### A search among point defects in crystals that contain gallium for a given substitution energy

The question here is which of 12 point defects in crystals that contain gallium has a substitution energy of 1.3 eV, within 0.1 eV, where the substitution energy is calculated with PBE in GPAW 26.7.0 one candidate at a time. The table below collects the distance to the site's neighbours for every candidate, taken from earlier calculations.

| candidate | crystal structure | defect | mean distance to neighbours (Å) |
|---|---|---|---|
| GaTe | – | Sb-doped, sheet, cell of 36 atoms | 2.64 |
| Ga2InAu2 | P6_3/mmc | Al-doped, cell of 30 atoms | 2.73 |
| TiGa5Co | P4/mmm | Zr-doped, cell of 28 atoms | 2.94 |
| GaAs | zinc blende | Si-doped, cell of 32 atoms | 2.44 |
| Al2Ga3As5 | R3m | Si-doped, cell of 30 atoms | 2.43 |
| AlGa2As3 | C222 | Sb-doped, cell of 24 atoms | 2.63 |
| GaNi | CsCl type | Cd-doped, cell of 32 atoms | 2.65 |
| GaInS3 | Cm | Pb-doped, cell of 30 atoms | 2.66 |
| GaSb | zinc blende | As-doped, cell of 32 atoms | 2.55 |
| Al5GaAs6 | Cm | Si-doped, cell of 36 atoms | 2.44 |
| AlGa | Aem2 | Pb-doped, cell of 32 atoms | 3.23 |
| SrGa2H2 | P-3m1 | Zr-doped, cell of 40 atoms | 2.20 |

For point defects in crystals that contain gallium, earlier results suggest that the distance to the site's neighbours and the substitution energy mostly move in opposite directions, so those with a larger distance to the site's neighbours tend to have a lower substitution energy. This guides the choice.

A first calculation for Al-doped Ga2InAu2 gives a substitution energy of −0.1 eV. Because the result is too low, we choose Si-doped Al2Ga3As5 next, whose distance to the site's neighbours of 2.43 Å is smaller. Its value is 1.5 eV. Because the result is too high, we choose Si-doped GaAs next, whose distance to the site's neighbours of 2.44 Å is larger. Its value is 1.3 eV. This is the crystal we were looking for, so the search ends here, after three runs.